Crystals that contain arsenic with a given density

The density of 11 crystals that contain arsenic is calculated one by one with PBE in VASP until one comes to 5.95 g/cm³ within 0.08 g/cm³. Known values of mean atomic mass for all candidates:

| candidate | mean atomic mass (u) |
|---|---|
| AlGaIn2As2P2 (P1) | 67 |
| Mn4Sb3As (P-6m2) | 82 |
| RbCd4As3 (R-3m) | 95 |
| Ga3Sb2As4P (R3m) | 78 |
| AlIn2Sb2As (Cm) | 96 |
| AlGa2Sb2As (Imm2) | 81 |
| CdGeAsN (P3m1) | 68 |
| Al4Sb2AsP (Fmm2) | 57 |
| MgGeAs2 (P3m1) | 62 |
| Al6GaSbAs6 (Imm2) | 57 |
| Sb3As5 (R3m) | 92 |

Among crystals that contain arsenic, a higher mean atomic mass has mostly gone with a higher density in earlier results. The choice of the next candidate relies on this, within crystals that contain arsenic only.

The first candidate is MgGeAs2, with a density of 3.92 g/cm³. The result falls short of the target. Next is Sb3As5, whose mean atomic mass is higher at 92 u, and it gives 5.91 g/cm³. Sb3As5 comes out at 5.91 g/cm³, within tolerance, and the search ends after two runs.